Target volume per atom of FeNiPt2 (P4/mmm): determination of the required biaxial strain in the (110) plane

The biaxial strain in the (110) plane at which the volume per atom of FeNiPt2 (P4/mmm) reaches 14.133 Å³ within 0.030 Å³ is sought. It is determined by PBE calculations with VASP. Results can be obtained at 0, +1, +2 and +3 % and at no intermediate or additional settings.

The first run, at +1 %, gives 13.931 Å³. It is known that stretching a crystal usually gives it more volume. With the current value too low, +2 % was therefore chosen next, and 14.116 Å³ was obtained. The target of 14.133 Å³ is thus met within the tolerance, and the search is concluded after two runs.